# Screening point defects in crystals that contain lead for a given value of substitution energy

The substitution energy of 8 point defects in crystals that contain lead is calculated one by one with PBE in CP2K 2026.2 until one comes within 0.07 eV of 1.01 eV. The following table lists the distance to the site's neighbours of each candidate, taken from earlier calculations.

| candidate | crystal structure | defect | mean distance to neighbours (Å) |
|---|---|---|---|
| SnPb3Te3Se | P4/mmm | P-doped, cell of 32 atoms | 3.012 |
| Pb3TeS2 | P-3m1 | Cl-doped, cell of 24 atoms | 3.252 |
| PdPb2 | I4/mcm | Au-doped, cell of 24 atoms | 3.084 |
| PbTe | rock salt | Se-doped, cell of 32 atoms | 3.190 |
| Au2Pb | cubic Laves | Al-doped, cell of 24 atoms | 3.335 |
| PbF2 | fluorite | Si-doped, cell of 24 atoms | 2.721 |
| Pb5Se3S2 | C2/m | Bi-doped, cell of 30 atoms | 2.967 |
| Pb2TeS | R-3m | C-doped, −1.5% biaxial strain in the (0001) plane, cell of 28 atoms | 2.729 |

Since earlier results for point defects in crystals that contain lead show that those with a larger distance to the site's neighbours mostly have a lower substitution energy, the distance to the site's neighbours of each candidate offered a guide to where its substitution energy would lie.

Starting with Al-doped Au2Pb, the calculation gives 0.68 eV.

The result is too low. Turning to a smaller distance to the site's neighbours, the next candidate is Cl-doped Pb3TeS2 (3.252 Å), which gives -0.50 eV.

The result for Cl-doped Pb3TeS2 moved away from the target, against the rule of thumb, so the distance to the site's neighbours is not all that counts. The search continues. With the value too low, a candidate with a smaller distance to the site's neighbours follows. Au-doped PdPb2, whose distance to the site's neighbours is 3.084 Å, gives 0.25 eV.

According to a straight line through the last two results, a distance to the site's neighbours of about 2.914 Å should meet the target. The closest of the remaining crystals is Bi-doped Pb5Se3S2, with 2.967 Å, which gives 1.04 eV.

The search ends here, as this crystal is the one that was looked for.